Which thickness of a film with (110) faces gives MgO (rock salt) a band gap of 2.12 eV, within 0.01 eV? This is determined with PBE in the unnamed plane-wave code. Runs are possible only at the following settings: 6, 10.4, 14.9 and 19.3 Å.

The search starts at 10.4 Å, with a result of 2.05 eV. The result lies below the target, and a single run gives no direction. The run at 14.9 Å gives 2.12 eV. The result is within the tolerance, and the search stops.